Searching crystals of space group P3m1 that contain aluminium for a wanted maximum zone-centre phonon frequency without LO shift

The task is to find, among 12 crystals of space group P3m1 that contain aluminium, a crystal whose maximum zone-centre phonon frequency without LO shift is 344.51 cm⁻¹ to within 20.00 cm⁻¹. The maximum zone-centre phonon frequency without LO shift is computed with PET-MAD-S 1.6 in UPET 0.3.1, one crystal after another.

The table below lists the bulk modulus for each candidate, taken from earlier calculations.

```json
[
  {"candidate": "Sc3AlGa2N6", "bulk modulus (GPa)": 162},
  {"candidate": "Al2GaBSb4", "bulk modulus (GPa)": 57},
  {"candidate": "Al4Sb3As", "bulk modulus (GPa)": 55},
  {"candidate": "AlGaTlSb3", "bulk modulus (GPa)": 46},
  {"candidate": "AlGaIn4P6", "bulk modulus (GPa)": 69},
  {"candidate": "Al4PN3", "bulk modulus (GPa)": 153},
  {"candidate": "AlGa2N3", "bulk modulus (GPa)": 195},
  {"candidate": "Li6Mg5Al", "bulk modulus (GPa)": 29},
  {"candidate": "AlGaIn4As6", "bulk modulus (GPa)": 59},
  {"candidate": "Al2GaBi3", "bulk modulus (GPa)": 44},
  {"candidate": "AlGaIn4Sb6", "bulk modulus (GPa)": 45},
  {"candidate": "Al3In3PN5", "bulk modulus (GPa)": 142}
]
```

Previous results for crystals of space group P3m1 that contain aluminium indicate that the maximum zone-centre phonon frequency without LO shift is mostly higher when the bulk modulus is higher. That helps us choose among the candidates. Starting with AlGaIn4As6, we find a maximum zone-centre phonon frequency without LO shift of 365.51 cm⁻¹. The value exceeds the target, so Al4Sb3As, with a lower bulk modulus of 55 GPa, comes next and gives 351.94 cm⁻¹. This is the crystal that meets the target of 344.51 cm⁻¹, so the search is complete.